Screening of crystals of three elements for effective electron mass

Which of 11 crystals of three elements has an effective electron mass of 1.277 mₑ, within 0.040 mₑ? To answer this, the effective electron mass is calculated for one candidate at a time with r2SCAN in VASP.

The following table lists the minimum direct gap of each candidate, known from earlier calculations.

\begin{tabular}{lr}
\hline
candidate & minimum direct gap (eV) \\
\hline
Cs2PdF6 (Fm-3m) & 2.79 \\
TlAg3Se2 (C2/m) & 0.74 \\
GaB4N5 (R3m) & 3.40 \\
Cd3HgTe4 (R3m) & 0.51 \\
SnSiO4 (P-6m2) & 3.56 \\
Ca4CCl4 (I4/mmm) & 1.10 \\
CsGeCl3 (cubic perovskite) & 0.99 \\
Al4AsP3 (Pmm2) & 1.79 \\
TaRuBi (half-Heusler) & 1.12 \\
AuSi2N3 (Cmc2\_1) & 2.08 \\
MgZn3O4 (Pmc2\_1) & 1.77 \\
\hline
\end{tabular}

For crystals of three elements, earlier results indicate that the effective electron mass is mostly larger where the minimum direct gap is larger. This trend guides the choice.

1. The first candidate is Cd3HgTe4, with a calculated effective electron mass of 0.048 mₑ.
2. Too low a result leads to Al4AsP3, a candidate with a larger minimum direct gap (1.79 eV). The calculation gives 0.306 mₑ.
3. This is too low, so a crystal with a larger minimum direct gap comes next: Cs2PdF6, whose minimum direct gap is 2.79 eV. It gives 3.266 mₑ.
4. A linear estimate puts the target at a minimum direct gap of about 2.12 eV. Of the remaining crystals, AuSi2N3 is nearest, at 2.08 eV, and it yields 1.294 mₑ.

Since its value falls within the tolerance, this crystal is the one sought.